For Ru (hcp), the question is which shear strain between [0001] and [1-100] yields a minimum optical phonon frequency of 157.6 cm⁻¹ within 0.4 cm⁻¹. Calculations with GFN1-xTB, carried out in tblite 0.8.0, provide the answer. No settings other than 0, +1.12, +2.25 and +3.38 % were considered in the runs.

Starting at 0 %, the result is 158.8 cm⁻¹.

Starting from an end setting, the search obtained a value above the target, so only settings on the opposite side remain under consideration. Of these, +1.12 % is taken next and gives 157.7 cm⁻¹. That result is close enough to the target, so no further runs are needed. In total the search took two runs.